We look for the share of Si replaced by Ge that brings the maximum zone-centre vibration frequency of Si2N2O (Cmc2_1) to 973.3 cm⁻¹ (tolerance 3.0 cm⁻¹), using PBEsol in the unnamed plane-wave code. Runs are possible only at 0, 25, 50, 75 and 100 %.

The first try uses 0 % and yields 1052.9 cm⁻¹. The first run uses the setting at one end of the range and gives a value that is too high. Only settings on one side remain, so 50 % comes next. It gives 982.5 cm⁻¹. The result moves closer but still misses the target. A run further on, at 75 %, gives 974.5 cm⁻¹. This lies within the tolerance, so the search ends after three runs.